Using UPET 0.3.1 with PET-OMat-S, we calculate the maximum zone-centre phonon frequency without LO shift of 12 crystals of space group Fm-3m, one at a time, until one reaches 721.39 cm⁻¹ within 20.00 cm⁻¹.

The table below lists the volume per atom for every candidate, taken from earlier calculations.

```
candidate	volume per atom (Å³)
Y2MnFeO6	11.049
Y2AlFeO6	10.493
Sr2FeSO6	11.275
AuPt7	15.837
RbLaV2O6	12.100
Rb2TeBr6	38.275
CrMoTe6	38.255
AlFe3	11.745
InAu6Sn	19.363
Cu6PtAs	13.016
YCd3	23.276
LaNi2PbS6	18.979
```

We are guided by a trend from earlier results for crystals of space group Fm-3m: a larger volume per atom mostly comes with a lower maximum zone-centre phonon frequency without LO shift.

The first candidate is YCd3, with a maximum zone-centre phonon frequency without LO shift of 146.76 cm⁻¹. The result is below the target. Next is Y2MnFeO6, with a smaller volume per atom of 11.049 Å³, giving 731.43 cm⁻¹. That matches the target of 721.39 cm⁻¹, so this is the crystal sought.